### Which of the crystals of two elements has the wanted maximum zone-centre phonon frequency without LO shift

Which of these 11 crystals of two elements reaches a maximum zone-centre phonon frequency without LO shift of 731.85 cm⁻¹, to within 50.00 cm⁻¹? Candidates were calculated one by one, PBEsol+SOC in the unnamed code.

The mean atomic mass of each candidate is already known:

| candidate | structure | mean atomic mass (u) |
|---|---|---|
| LaB6 | Pm-3m | 29.11 |
| LaHg | CsCl type | 169.75 |
| WO3 | ReO3 type | 57.96 |
| HfO2 | P4_2/nmc | 70.16 |
| TaAl3 | I4/mmm | 65.47 |
| Ag2O | Pn-3m | 77.25 |
| Li3Bi | Fm-3m | 57.45 |
| Au3Bi | Fm-3m | 199.97 |
| YB6 | Pm-3m | 21.97 |
| SnO2 | P4_2/nmc | 50.24 |
| ZrO2 | P4_2/nmc | 41.07 |

Among crystals of two elements, a higher mean atomic mass has mostly gone with a lower maximum zone-centre phonon frequency without LO shift in earlier results, so the search uses that.

The first run, for YB6, gives 1363.62 cm⁻¹.

Too high, so next a crystal with a higher mean atomic mass: Ag2O (77.25 u), which gives 563.22 cm⁻¹.

A linear estimate through the last two runs gives about 65.60 u in mean atomic mass. The closest candidate not yet run is TaAl3, at 65.47 u. It gives 360.20 cm⁻¹.

TaAl3 goes the wrong way relative to the trend. Mean atomic mass alone does not decide the outcome. Since the value is too low, a lower mean atomic mass is needed. LaB6, with 29.11 u, gives 1286.76 cm⁻¹.

A straight line through the last two results puts the target at a mean atomic mass of about 50.89 u. The closest remaining candidate is SnO2 (50.24 u), which gives 703.39 cm⁻¹.

That is close enough to 731.85 cm⁻¹ to be within the tolerance, so this crystal is the one sought.